**Finding a crystal with a chosen density of states near the Fermi level among films with (001) faces that contain cobalt**

Among 15 films with (001) faces that contain cobalt, the aim is to find one whose density of states near the Fermi level is 1.06 states/eV per atom, within 0.04 states/eV per atom. Each candidate is calculated in turn with PBEsol using VASP.

The candidates and their mean nearest-neighbour distance, as found in earlier calculations, are as follows.

| candidate | crystal structure | film | mean nearest-neighbour distance (Å) |
|---|---|---|---|
| MnCo3(001) | – | 8 Å, Mn at the surface | 2.4317 |
| Co4Ni(001) | Immm | 6.1 Å | 2.3594 |
| CoSb2(001) | P2_1/c | 11.5 Å | 2.4572 |
| CoRuSiGe(001) | P2_1 | 9.4 Å | 2.3390 |
| Co2PdPt(001) | – | 9 Å, Pd at the surface | 2.5127 |
| CoPtSi2(001) | P2_1 | 4.7 Å | 2.3268 |
| CoNiSi4(001) | C2/m | 19.3 Å | 2.2866 |
| Al2Co(001) | I4/mmm | 8.3 Å | 2.4783 |
| Co2Ni2Cu(001) | Immm | 18.6 Å | 2.4051 |
| Co2Pd(001) | Immm | 7.9 Å | 2.4569 |
| AlCo(001) | P2_13 | 13.6 Å | 2.3607 |
| CoNi2Si3(001) | – | 8 Å, Co at the surface | 2.2428 |
| CoNi2PtSi4(001) | P2_1/m | 7.7 Å | 2.3022 |
| FeCo(001) | Cmme | 7.9 Å | 2.3690 |
| Co2MoB4(001) | – | 12 Å, Co at the surface | 1.9227 |

Earlier results for films with (001) faces that contain cobalt show that those with a larger mean nearest-neighbour distance mostly have a higher density of states near the Fermi level. This guides the choice of the next candidate.

For the first candidate, CoNi2PtSi4(001), the result is 0.46 states/eV per atom. The result is below the target. The next candidate, Al2Co(001), has a larger mean nearest-neighbour distance of 2.4783 Å and gives 1.09 states/eV per atom. Since the value is within the tolerance, this crystal is the answer, and no further crystals need to be checked.